The question was which of 12 crystals that contain sulfur had a volume per atom of 24.53 Å³, within 0.30 Å³. We calculated the volume per atom one candidate at a time, with LDA in CP2K 2026.2.

The mean atomic mass did not need calculating. It was known for all candidates, as follows.

| candidate | structure | mean atomic mass (u) |
|---|---|---|
| MgSnPb3S5 | I4mm | 92.5 |
| In4Se3S | Cm | 91.0 |
| MgMnS2 | R3m | 35.8 |
| BiAsTe2S | R3m | 114.2 |
| Sc2TeSeS | R3m | 65.7 |
| SeS | P4/mmm | 55.5 |
| In4Te3S3 | C2/m | 93.8 |
| Zn2CdHgSe2S2 | P3m1 | 83.2 |
| Cr4S3I4O | Pmm2 | 69.0 |
| GeSnTeS | P4/mmm | 87.8 |
| MgZn3HgS5 | R3m | 58.1 |
| Mg2SeS | P4/mmm | 39.9 |

For crystals that contain sulfur, earlier data linked mean atomic mass and volume per atom. A higher mean atomic mass mostly came with a larger volume per atom. That guided which candidate we tried.

In4Se3S was calculated first. The volume per atom was 27.41 Å³.

This was too high. We picked Cr4S3I4O, with a lower mean atomic mass of 69.0 u. The result was 22.94 Å³.

A linear estimate placed the target at a mean atomic mass of about 76.8 u. Among the remaining crystals, Zn2CdHgSe2S2 was closest at 83.2 u. It came out at 23.12 Å³.

Below the target. A crystal with a higher mean atomic mass was needed. We took GeSnTeS (87.8 u), which gave 24.57 Å³.

That was within the tolerance, so this crystal was the one sought. No more crystals were tried.